Search among crystals of four elements for a target elastic constant C13

Starting from 11 crystals of four elements, candidates were calculated one by one with PBEsol in the unnamed plane-wave code to find one with an elastic constant C13 of 30.0 GPa, within 3.0 GPa.

The volume per atom of each candidate was known from earlier calculations and is listed below.

| candidate | volume per atom (Å³) |
|---|---|
| AlGa2AsP2 (P3m1) | 21.0 |
| La2TiPbO6 (R-3) | 14.7 |
| ZnAlSbTe (R3m) | 28.6 |
| ZnHgTeSe (P3m1) | 28.2 |
| HfTaNb2C4 (I-4m2) | 11.3 |
| Ba3Zr2TiO9 (P-3m1) | 13.9 |
| Cu2AgSbSe4 (I-42m) | 23.5 |
| Sc2AlIn2N5 (R3m) | 11.2 |
| AlGa3InN5 (R3m) | 12.0 |
| ZnTlAsSe (R3m) | 26.5 |
| NbCuRhRu (P4mm) | 14.0 |

In earlier results for crystals of four elements, those with a larger volume per atom mostly had a lower elastic constant C13, and this trend guided the search.

The search began with ZnHgTeSe, whose elastic constant C13 came out as 33.5 GPa.

Since the value was too high, ZnAlSbTe was calculated next, as its volume per atom of 28.6 Å³ was larger. The result was 28.3 GPa.

This crystal met the target of 30.0 GPa and was therefore the one sought.